The question is at which pressure the lattice parameter a of H2C4SN (P2_1/c) reaches 3.4614 Å, within 0.0200 Å. Calculations with r2SCAN+D4 in the unnamed plane-wave code answer it. Runs are available only at 0, 1.5, 3, 4.5 and 6 GPa.

Run one is at 0 GPa and gives 3.8648 Å. So far the result is too high. Because pressure usually shortens the lattice parameters, the search moved to 1.5 GPa. That run gave 3.6867 Å. A straight line through the last two runs reaches the target at about 3.4 GPa. The nearest available setting is 3 GPa. It gives 3.5836 Å. The last two runs, joined by a straight line, point to about 4.8 GPa. The next run is at 4.5 GPa, the nearest setting. It gives 3.5100 Å. A linear estimate from the last two runs puts the target near 5.5 GPa. The closest setting is 6 GPa, which gives 3.4501 Å. This value lies close enough to the target of 3.4614 Å. The search is complete.

Below is a table of all runs from this description, listed in order of execution.

\begin{tabular}{lr}
\hline
pressure (GPa) & a (Å) \\
\hline
0 & 3.8648 \\
1.5 & 3.6867 \\
3 & 3.5836 \\
4.5 & 3.5100 \\
6 & 3.4501 \\
\hline
\end{tabular}